## The volume per atom of Ti2NbMo3 (Cmmm) as a function of biaxial strain in the (001) plane: search for the target value

Sought is the biaxial strain in the (001) plane at which Ti2NbMo3 (Cmmm) has a volume per atom of 15.547 Å³, within 0.030 Å³. Calculations with PBEsol in VASP are used. Results can be obtained at -2.4, -1.2, 0, +1.2 and +2.4 % and at no intermediate or additional settings.

Starting at +1.2 %, the result is 15.855 Å³. It is known that stretching a crystal usually gives it more volume. With the current value too high, -1.2 % was therefore chosen next, and 15.527 Å³ was obtained. With this, 15.547 Å³ is matched within the tolerance after two runs, and the search is closed. An exact 15.547 Å³ would correspond to about -1.05 %, as interpolated between the runs.